## Biaxial strain in the (0001) plane needed for a given band gap in Ge3N4 (P31c)

We look for the biaxial strain in the (0001) plane that brings the band gap of Ge3N4 (P31c) to 1.15 eV, within 0.06 eV, using PBE calculations in VASP. The geometries come from a prior relaxation with LDA. Runs are possible only at the following settings: 0, +1.5, +3 and +4.5 %.

The first run, at 0 %, gives 2.38 eV. An extreme setting was tried first, and its value is too high. The search therefore moves to the remaining side, starting with +1.5 %, which yields 2.03 eV.

By a straight line through the last two points, the target lies at about +5.3 %. +4.5 % is nearest and gives 1.19 eV. That is within the tolerance. The search stops here, after three runs.